I need the share of Br replaced by Cl at which CsPbBr3 (cubic perovskite) has a band gap of 1.95 eV, with a tolerance of 0.02 eV. To find it I ran PBE+D3(BJ) calculations in PySCF at several settings. Structural relaxation was done separately, with r2SCAN, before the calculations reported here. Only the following settings can be run: 0, 16.7, 50, 83.3 and 100 %.

Starting point: 50 %, with a result of 1.59 eV.

The result lies below the target. To see which way the value moves, I made a second run at 16.7 %. It comes out at 1.55 eV.

Moving that way took the result further from the target. At 83.3 %, on the other side, I get 1.78 eV.

Since the change went the right way but fell short, the next setting is 100 %, further along. Result: 1.95 eV.

This value is acceptable, and I stopped the search.

For reference, I have collected all runs in the table that follows, in the order in which they were made.

```
share replaced (%),band gap (eV)
50,1.59
16.7,1.55
83.3,1.78
100,1.95
```